### Determination of the strain along [001] under uniaxial stress yielding a specified minimum direct gap for ZrHf2TiO8 (Cm)

The question is at which strain along [001] under uniaxial stress the minimum direct gap of ZrHf2TiO8 (Cm) comes to 3.05 eV, within 0.01 eV. It was answered by calculations with PBEsol using GPAW. Results can be obtained at -1.5, 0, +1.5 and +3 %, and at no other settings.

The first run, at +3 %, gave 3.03 eV. With the first run placed at the end of the range and its value found to be too low, the settings on one side were excluded. The calculation at 0 % followed and gave 3.14 eV.

With the target enclosed by the runs at 0 % and +3 %, the setting +1.5 % was chosen in between. It yielded 3.08 eV. The search was concluded without success. Neighbouring settings +1.5 % and +3 % give results on either side of 3.05 eV, but outside the tolerance. A linear estimate puts the target at roughly +2.4 %, while the best available result is 3.03 eV, for +3 %.

A complete list of the runs, arranged in order of execution, is given in the following table.

| strain (%) | minimum direct gap (eV) |
|---|---|
| 3 | 3.03 |
| 0 | 3.14 |
| 1.5 | 3.08 |